We calculate the minimum direct gap of 8 crystals of space group R3m one after another, with LDA in GPAW, until one lands within 0.04 eV of 4.50 eV.

Earlier calculations supply the formation energies listed here for all candidates.

```
candidate  formation energy (eV/atom)
HgPbS2                         −0.283
NaCNO                          −1.062
CdPbS2                         −0.477
Ga2TeSe                        −0.404
GaBSbAs                         0.072
Al2TeSe                        −0.474
ZnPbS2                         −0.559
AlCdPS                         −0.672
```

Among crystals of space group R3m, earlier results show that a higher formation energy mostly goes with a smaller minimum direct gap. This guides the choice.

The candidate HgPbS2 goes first and gives 0.89 eV.

The value is too low. Next comes AlCdPS, with a lower formation energy of −0.672 eV/atom, and it gives 1.78 eV.

The result stays under the target. The next candidate, NaCNO, has a lower formation energy (−1.062 eV/atom) and gives 4.50 eV.

The result matches the target of 4.50 eV within the tolerance. This is the crystal the search looks for.